# Finding a chosen minimum direct gap among crystals of three elements

Which of 16 crystals of three elements has a minimum direct gap of 0.6 eV, within 0.1 eV? The minimum direct gap is calculated for one candidate at a time. The calculations use r2SCAN in the unnamed plane-wave code. The crystal structures were relaxed beforehand with PBEsol. The table below shows the known mean atomic mass of each candidate.

```
candidate  structure  mean atomic mass (u)
Ge3CO8            C2                  29.8
MgZn4O5          R3m                  36.6
ScTaO4          Cmmm                  48.3
Si2SnC3         Imm2                  35.2
AlGa4As5         R3m                  68.0
WPbS4         I4_1/a                  86.5
Sn3CO8            C2                  41.3
Ru2SiGe         P2_1                  75.7
ZrHf3Se8        Amm2                 104.9
Zr4SiO10        R-3m                  36.9
ZnGeO3           R-3                  37.2
AlInAs2          R3m                  72.9
ZnPb6Te7        R-3m                 157.3
ScInN2          R-3m                  46.9
NaCoO2          R-3m                  28.5
MgIn2O4       spinel                  45.4
```

Among crystals of three elements, a higher mean atomic mass mostly goes with a smaller minimum direct gap. Earlier results show this. We use it to pick the next candidate.

Start with Zr4SiO10. The calculation gives 3.0 eV. The value is too high. The next crystal, ZrHf3Se8, has a higher mean atomic mass: 104.9 u. It gives 0.6 eV. ZrHf3Se8 reaches 0.6 eV, close enough to 0.6 eV. It took two runs to find it.